**A wanted product of resistivity and mean free path within a set of crystals with the antifluorite structure**

Here we search 14 crystals with the antifluorite structure for a product of resistivity and mean free path of 8.952 ×10⁻¹⁶ Ω m² within 0.100 ×10⁻¹⁶ Ω m². We run r2SCAN calculations in the unnamed code, one candidate after the other. For each candidate, the volume per atom is known from previous calculations. We list these values first.

```
candidate,volume per atom (Å³)
Zn2Au,18.18
Ir2Sb,18.18
In2Cd,27.04
Al2Cu,15.72
In2Ag,24.12
Ir2P,14.23
Mg2Sb,26.95
In2Rh,21.04
Ga2Au,19.01
Ir2N,12.64
Mg2Cd,25.09
Ga2Pt,17.39
Al2Pt,17.13
Al2Au,18.10
```

Earlier results for crystals with the antifluorite structure show that those with a larger volume per atom mostly have a larger product of resistivity and mean free path. We use this to guide the choice.

The search starts at Al2Pt, and the product of resistivity and mean free path we obtain is 8.218 ×10⁻¹⁶ Ω m². We fell short, so next comes In2Rh, whose volume per atom of 21.04 Å³ is larger. Its result is 8.998 ×10⁻¹⁶ Ω m². That is within the tolerance, so this crystal is the one we wanted.